Which of 13 crystals that contain niobium has a longitudinal speed of sound of 5.640 km/s, within 0.070 km/s? To answer this, we calculate the longitudinal speed of sound with PET-OMat-S in UPET 0.3.1, one candidate at a time. The following table shows the mean nearest-neighbour distance of the candidates, as found in earlier calculations.

| candidate | structure | mean nearest-neighbour distance (Å) |
|---|---|---|
| TaNbP2 | P4/mmm | 2.537 |
| TaNbVN3 | P3 | 2.035 |
| Ti2NbMoSi4 | Pmm2 | 2.611 |
| TiNbO4 | I4_1md | 1.995 |
| Nb6MoN7 | R-3m | 2.201 |
| TaNb2MoAs8 | Pm | 2.621 |
| Li2NbSbO6 | R-3 | 1.987 |
| Hf4NbN5 | Immm | 2.238 |
| TiNbPb2O6 | P4/mmm | 2.160 |
| Hf3Nb5N8 | Pmm2 | 2.232 |
| ZrNb3Si4 | Pm | 2.540 |
| TaNb4C5 | C2/m | 2.230 |
| TaNb3P2N2 | Pm | 2.230 |

For crystals that contain niobium, a larger mean nearest-neighbour distance has mostly gone together with a lower longitudinal speed of sound in earlier results. We use this to decide which candidate to try.

For the first candidate, TaNb3P2N2, the longitudinal speed of sound is 6.433 km/s.

This is too high, so a crystal with a larger mean nearest-neighbour distance comes next: TaNbP2, with 2.537 Å. It gives 5.663 km/s.

Since the result lies within the tolerance of the target, this is the crystal we were searching for.